You want to know what biaxial strain in the (001) plane brings the density of Ta2Co3IrRu2 (C2/m) to 14.405 g/cm³, give or take 0.030 g/cm³. I find out with PET-MAD-S 1.6 in UPET. Keep in mind that the setup allows -1.5, -0.75, 0, +0.75 and +1.5 % and nothing else.

My first run is at 0 %. It gives 14.469 g/cm³. So far the value comes out too high. I choose +1.5 % next because stretching a crystal usually lowers its density, and it gives 14.148 g/cm³. The results at 0 % and +1.5 % lie on either side of the target, so +0.75 % is next. It gives 14.306 g/cm³. Although 14.405 g/cm³ falls between the results for the neighbouring settings 0 % and +0.75 %, neither of them comes within the tolerance, so the search ends without a match. Of the two, 0 % comes closest with 14.469 g/cm³, and interpolating linearly between them puts the target near +0.29 %.